The aim is to find the biaxial strain in the (001) plane at which the volume per atom of Zr2HfTi2N5 (Immm) reaches 10.99 Å³, to within 0.01 Å³. This is answered with PET-OMat-S calculations in UPET 0.3.1. Calculations can be run only at the following settings: -1, -0.5, 0, +0.5 and +1 %.

Starting at 0 % yields 11.13 Å³. The value so far is too high. Since stretching a crystal usually gives it more volume, the next setting lies on the side this indicates, and -0.5 % gives 11.06 Å³. The last two points, joined by a straight line, meet the target at around -1.00 %. Taking the nearest available setting, -1 %, the result is 11.00 Å³. This is within tolerance of the target, so the search ends here.